For MgAl2SnO6 (R32), the lattice parameter a depends on the pressure. This search finds the pressure that gives a lattice parameter a of 5.072 Å, within 0.004 Å. The calculations are done with rigid-ion Morse in LAMMPS. Runs are possible only at the following settings: 0, 4, 8 and 12 GPa.

At 0 GPa, the first run gives 5.096 Å.

The current value is too high. It is known that pressure usually shortens the lattice parameters. The search therefore moves to 4 GPa, which gives 5.071 Å. The result matches the target of 5.072 Å within the tolerance. No further runs are needed.